At what biaxial strain in the (001) plane does HfMo3N4 (P2/m) reach a volume per atom of 10.317 Å³, within 0.020 Å³? To find out, I run calculations with MACE-MPA-0 in MACE 0.3.16. The calculations can be set up at -3, -2, -1 and 0 %, and at no other settings.

Starting at 0 %, the calculation gives 10.586 Å³. The value so far is too high. Since stretching a crystal usually gives it more volume, the next run moves to -2 %, which gives 10.306 Å³. This meets the target of 10.317 Å³ within the tolerance, which ends the search.